# Target surface energy within films that contain gallium

We want a crystal with a surface energy of 1.122 J/m², within 0.030 J/m², from a list of 11 films that contain gallium. Method: PBE, program: VASP 6.6.1, one candidate per run. From earlier calculations we already know the mean nearest-neighbour distance for every candidate. Here they are:

```
candidate	crystal structure	film	mean nearest-neighbour distance (Å)
Ga2InSb3(010)	Imm2	6.7 Å	2.72
AgGaS2(110)	I-42d	4.1 Å	2.28
Li3Al2GaO6(10-10)	P31m	9.3 Å	1.78
Ga2Ge2O7(001)	C2/c	4.6 Å	1.77
Ga4CdAs4Se(11-20)	R3m	4.1 Å	2.44
Al5GaAs4P2(010)	Cm	12.0 Å	2.41
Al5GaSb6(010)	Cm	19.8 Å	2.69
AlGa2In3N6(10-10)	P31m	10.1 Å	1.97
GaInTe2(11-20)	R-3m	8.6 Å	2.90
Ga3SbP2(010)	Imm2	12.2 Å	2.43
Ga3B2SbAs4(11-20)	R3m	5.8 Å	2.25
```

Earlier work on films that contain gallium suggests a rule of thumb: where the mean nearest-neighbour distance is larger, the surface energy is mostly lower. We follow it here.

The first run is Ga3SbP2(010), giving 0.724 J/m². Below target. Next is AlGa2In3N6(10-10), with a smaller mean nearest-neighbour distance (1.97 Å). Result: 1.128 J/m². This one fits 1.122 J/m² within the tolerance, so the search ends here after two runs.